Finding the pressure that gives Al2Co (P-3m1) the maximum atomic spin moment I want

The aim is to locate the pressure for which the maximum atomic spin moment of Al2Co (P-3m1) comes to 0.962 μB within 0.004 μB, using r2SCAN in VASP. These calculations start from structures that had already been relaxed with PBEsol. Runs are only possible at 0, 2, 4 and 8 GPa, so the answer has to come from one of those settings.

The search begins at 0 GPa, which gives 0.984 μB. The first run used the setting at the very end of the range, and its result was too high, so the search continued with the settings on the only side left, beginning with 4 GPa. It gave 0.941 μB. A straight line through the last two runs reaches the target at about 2.0 GPa. The nearest available setting is 2 GPa, which gives 0.963 μB. The result is within the tolerance, which ends the search after three runs.